**Worked exercise: finding the strain along [001] under uniaxial stress that gives AlRu (CsCl type) a chosen mean nearest-neighbour distance**

Exercise: find the strain along [001] under uniaxial stress for which the mean nearest-neighbour distance of AlRu (CsCl type) equals 2.572 Å to within 0.001 Å. We use r2SCAN+SOC, as implemented in the unnamed plane-wave code. Only the settings -3.6, -2.4, -1.2 and 0 % are available for the calculations.

A first calculation at −1.2 % yields 2.579 Å. We have a value that is too high. It is known that stretching a crystal usually moves its atoms apart. That points the search toward −2.4 %. With −2.4 % we obtain 2.575 Å.

We draw a straight line through the last two results. It meets the target near −3.3 %. We run at −3.6 %, the closest setting, and get 2.572 Å. That is close enough to 2.572 Å. No further run is needed.